## Looking through crystals that contain tellurium for the density we are after

Take 11 crystals that contain tellurium. We look for a density of 7.89 g/cm³, with a tolerance of 0.20 g/cm³. We calculate one crystal after another with LDA in SIESTA 5.4.2.

We do know the mean atomic mass of every candidate. The table lists it:

| candidate | structure | mean atomic mass (u) |
|---|---|---|
| MgCd2HgTe4 | I-4 | 120.01 |
| WTeS | P6_3mc | 114.50 |
| ReTe2 | Pa-3 | 147.14 |
| Hg4TeSe2S | Cm | 140.00 |
| InTe | zinc blende | 121.21 |
| TiGePTe2 | R3m | 81.33 |
| Bi5SbTe7Se2 | P3m1 | 147.85 |
| GaTlTe2 | I4/mcm | 132.33 |
| Zn5Te4Se | Cm | 91.63 |
| NaLiTe2 | P6_3/mmc | 71.28 |
| ScSbTe3 | P2/m | 109.90 |

Earlier results give us a hint for crystals that contain tellurium. Those with a higher mean atomic mass mostly have a higher density as well. We let this guide the choice.

We start with InTe. The result is 4.94 g/cm³. That is too low. So we want a crystal whose mean atomic mass is higher. We take Bi5SbTe7Se2, with a mean atomic mass of 147.85 u. It gives 7.77 g/cm³. This meets 7.89 g/cm³ within the tolerance. So the search has found its crystal.